# Tuning the density of AgMo4 (Fmmm) by strain along [010] under uniaxial stress

I wanted to know at which strain along [010] under uniaxial stress the density of AgMo4 (Fmmm) reaches 9.977 g/cm³, within 0.010 g/cm³. I answered this with calculations using EAM in LAMMPS 22 Jul 2025. I can only run the calculation at the following settings: -1.5, 0, +1.5 and +3 %.

A first calculation at 0 % gives 10.125 g/cm³.

The current value is too high. From physics, stretching a crystal usually lowers its density. The next setting is therefore +3 %, and there the value is 9.976 g/cm³. I accepted this value, since it lies within the tolerance, and made no further runs.